# Tuning the formation energy of Si3N4 (P6_3/m) by share of Si replaced by Ge

At which share of Si replaced by Ge does the formation energy of Si3N4 (P6_3/m) reach -0.6896 eV/atom, within 0.0500 eV/atom? This is answered here by calculations with PBEsol in the unnamed plane-wave code. For reference, the available settings are 0, 16.7, 50, 83.3 and 100 %, and no others.

At 83.3 %, the first calculation yields -0.3241 eV/atom. With the value too high and only one point so far, we add a run at 50 %, which gives -0.6750 eV/atom. That is close enough to the target of -0.6896 eV/atom, and the search stops here.